Crystals of space group P1 selected by their formation energy

We ask which of 12 crystals of space group P1 has a formation energy of -3.2331 eV/atom, within 0.1000 eV/atom. The formation energy is calculated with MACE-MPA-0 in MACE 0.3.16, one candidate at a time.

Each candidate's volume per atom is known from earlier calculations. These values are shown below.

| candidate | volume per atom (Å³) |
|---|---|
| Na10In2Se3S5 | 25.37 |
| SiGeN2O | 13.23 |
| Li2HgSiTeSe3 | 26.73 |
| ZrHfTi2O8 | 11.22 |
| MgZn3Hg2Se6 | 26.48 |
| Y5In3O12 | 13.78 |
| LaYSiGeO7 | 14.63 |
| GeCO4 | 13.17 |
| Y4Sc2AlInN8 | 13.27 |
| ZrHf2Ge3N8 | 12.73 |
| LuYNb2O8 | 12.26 |
| MgAg2SiS4 | 22.26 |

For crystals of space group P1, earlier results indicate that the formation energy is mostly higher where the volume per atom is larger. This relation helps in choosing which candidate to try.

1. The search starts with LaYSiGeO7, whose formation energy is found to be -3.0660 eV/atom.
2. Since the value is too high, we move to a crystal with a smaller volume per atom, namely Y5In3O12 at 13.78 Å³. Its result is -2.9070 eV/atom.
3. The result for Y5In3O12 moved away from the target, against the rule of thumb, so the volume per atom is evidently not all that matters. The search continues. Being above the target, this result leads us to LuYNb2O8, which has a smaller volume per atom of 12.26 Å³. The calculation returns -3.2017 eV/atom.

Since this result falls within the tolerance, this is the crystal that was sought, found after three runs.